**Volume per atom of AlP (zinc blende) as a function of biaxial strain in the (110) plane**

The task is to determine the biaxial strain in the (110) plane that brings the volume per atom of AlP (zinc blende) to 20.7 Å³, allowing a deviation of 0.1 Å³. Each run is an LDA calculation in CP2K 2026.2. Consider only -1.2, 0, +1.2 and +2.4 %, since runs at any other setting are not possible here.

Start with 0 %. The result is 20.0 Å³. The current result is too low. It is known that stretching a crystal usually gives it more volume. The search therefore moves to +2.4 %, which gives 20.7 Å³. Since this agrees with the target 20.7 Å³ within the tolerance, the search stops here.